The minimum direct gap of crystals that contain magnesium and the selection of a candidate

Which of 14 crystals that contain magnesium has a minimum direct gap of 5.75 eV, within 0.20 eV, is settled here by calculating the candidates one after another with PBEsol in VASP.

From earlier calculations, the volume per atom is available for every candidate. These values appear in the table that follows.

| candidate | structure | volume per atom (Å³) |
|---|---|---|
| MgZn5Te6 | P3m1 | 28.79 |
| MgTiO3 | cubic perovskite | 10.99 |
| Mg4ZnHgO6 | P-3m1 | 10.19 |
| MgZnF4 | Cmmm | 11.29 |
| MgSiSb2 | I-42d | 30.00 |
| Mg3BeSeS3 | R3m | 21.20 |
| MgCd2SeS2 | I-4m2 | 25.07 |
| Mg3HgTe3S | P3m1 | 30.75 |
| Mg3B2O6 | Pnnm | 9.27 |
| Mg2SnSe3 | Immm | 22.61 |
| MgZnSi2Sb4 | I-4 | 28.61 |
| Mg2SeS | Cm | 24.26 |
| MgZn5O6 | P31m | 11.86 |
| Mg2ZnO3 | Immm | 9.47 |

Earlier results for crystals that contain magnesium show that those with a larger volume per atom mostly have a smaller minimum direct gap. This guides the choice among the candidates.

The first candidate is MgZn5Te6, with a minimum direct gap of 1.25 eV.

With the value too low, Mg3B2O6 follows, having a smaller volume per atom of 9.27 Å³. It gives 5.61 eV.

The tolerance is satisfied, which identifies this crystal as the one the search was looking for.